For HfP2S6 (Fdd2) we ask which biaxial strain in the (001) plane gives a density of 2.906 g/cm³ within 0.005 g/cm³. The answer comes from a series of PET-MAD-S 1.6 calculations carried out in UPET. Our choice is restricted to -1, -0.5, 0, +0.5 and +1 %, because these are the only settings at which a run can be done.

Our first calculation is at +1 %. It gives 2.854 g/cm³.

The current value is too low, and since stretching a crystal usually lowers its density, we choose +0.5 % for the next run. It yields 2.877 g/cm³.

From the last two runs, a straight line suggests -0.13 %. We take the nearest available setting, 0 %, and obtain 2.904 g/cm³.

With this, we are within the tolerance of the target, and no further runs are needed.